Which strain along a shortest lattice vector under uniaxial stress gives CdSnSe2 (single layer) the wanted band gap

Question: at which strain along a shortest lattice vector under uniaxial stress does the band gap of CdSnSe2 (single layer) reach 1.33 eV, within 0.01 eV? Calculations with WC in FLEUR answer it. Geometries were not relaxed here. They were taken from a relaxation with r2SCAN. Runs are available only at 0, +0.75, +1.5 and +3 %.

At 0 %, the first run gives 1.40 eV. First run: extreme setting, value too high. Remaining settings lie on one side. Run at +0.75 % gives 1.33 eV. This is within the tolerance. The search ends.